Progress on finding the biaxial strain in the (10-10) plane that gives PtTe2 (CdI2 type) the wanted Fermi velocity

Using PBE in the unnamed code, we searched for the biaxial strain in the (10-10) plane that brings the Fermi velocity of PtTe2 (CdI2 type) to 5.256 ×10⁵ m/s, with a tolerance of 0.010 ×10⁵ m/s. The calculations could only be carried out at -1.5, -1, -0.5 and 0 %, so the answer has to be read from these settings.

We began at −1 % and obtained 5.358 ×10⁵ m/s.

That was higher than wanted, but one run could not show which way to go, so we probed at 0 % as well and found 5.230 ×10⁵ m/s.

The runs at −1 % and 0 % enclose the target, and a run at −0.5 %, between the two, gave 5.299 ×10⁵ m/s.

The search ended without a setting that meets the tolerance. The target of 5.256 ×10⁵ m/s lies between the results for the neighbouring settings −0.5 % and 0 %, but neither comes close enough, and the nearer of the two is 0 % with 5.230 ×10⁵ m/s. A straight line between the two results reaches the target at about −0.19 %.